Finding the strain along [001] under uniaxial stress that gives BaSn2PbO6 (P4/mmm) a chosen volume per atom

At which strain along [001] under uniaxial stress does the volume per atom of BaSn2PbO6 (P4/mmm) reach 14.205 Å³, within 0.005 Å³? Calculations with PBE in GPAW answer this. The choice is limited to -0.5, 0, +0.5 and +1 %, since these are the only settings at which runs can be made.

The search starts at 0 %, with a result of 14.241 Å³. Here the value is too high, and stretching a crystal usually gives it more volume. This points to -0.5 % as the next setting, which yields 14.205 Å³. The target, 14.205 Å³, is reached within the tolerance, so the search ends.